## Finding the strain along [010] under uniaxial stress that gives AlCu2Sn3 (Fmm2) a desired volume per atom

Calculations with MACE-MPA-0 in MACE 0.3.16 are used to determine the strain along [010] under uniaxial stress at which AlCu2Sn3 (Fmm2) reaches a volume per atom of 19.833 Å³, allowing a deviation of 0.008 Å³. Calculations are available only at -3.6, -2.4, -1.2 and 0 %, so the answer can be given only in terms of these settings.

The search begins at 0 %, where the calculation yields 19.894 Å³. The present value is too high. Given that stretching a crystal usually gives it more volume, the appropriate step is towards -2.4 %, and the run at that setting returned 19.812 Å³.

The target is now enclosed by the runs at -2.4 % and 0 %, so the next calculation is made at -1.2 %, in between, and it returns 19.852 Å³. Since the target of 19.833 Å³ falls between the results at -2.4 % and -1.2 %, two adjacent settings, and neither is within the tolerance, the search concludes without a match. The nearer of the two is -1.2 %, which gave 19.852 Å³, and a linear interpolation suggests that the target would be reached near -1.8 %.